Matching a wanted maximum zone-centre phonon frequency without LO shift within crystals that contain gallium

I looked for a crystal among 14 crystals that contain gallium whose maximum zone-centre phonon frequency without LO shift is 313.1 cm⁻¹ to within 20.0 cm⁻¹, computing one at a time with LDA in SIESTA 5.4.2. Here are the candidates with their volume per atom, taken from earlier calculations:

\begin{tabular}{lr}
\hline
candidate & volume per atom (Å³) \\
\hline
Ga2SbAs (P-4m2) & 25.34 \\
AlGaS3 (R-3) & 17.33 \\
ZnGa (P4/mmm) & 15.62 \\
Al2GaInP4 (P3m1) & 21.28 \\
Ga2Ru (P4/mmm) & 16.28 \\
MgGa2Se4 (R-3m) & 23.54 \\
GaAgSe2 (I-42d) & 23.90 \\
GaSb (wurtzite) & 28.11 \\
GaAlSb2 (R-3m) & 23.12 \\
GaSb (zinc blende) & 28.15 \\
AlGaSe3 (R32) & 20.57 \\
ScGaN2 (P-4m2) & 12.56 \\
YGaN2 (R-3m) & 11.60 \\
GaAg2BiO4 (P-3m1) & 14.31 \\
\hline
\end{tabular}

Among crystals that contain gallium, those with a larger volume per atom have mostly had a lower maximum zone-centre phonon frequency without LO shift in earlier results. That guides which candidate to try.

The first candidate is GaSb (zinc blende), with a maximum zone-centre phonon frequency without LO shift of 230.1 cm⁻¹.

Fell short. Next, Ga2SbAs, whose volume per atom is smaller at 25.34 Å³, gives 244.3 cm⁻¹.

Joining the last two results by a straight line, the target falls at a volume per atom of about 11.73 Å³. Next is YGaN2, at 11.60 Å³: 598.7 cm⁻¹.

By a linear estimate the target needs a volume per atom of about 22.67 Å³. I ran GaAlSb2 (23.12 Å³), the nearest remaining, and got 208.2 cm⁻¹.

A straight line through the last two results puts the target at a volume per atom of about 20.03 Å³. Closest among those left is AlGaSe3 (20.57 Å³), which gives 319.9 cm⁻¹.

That is the one, so no further candidates need to be checked.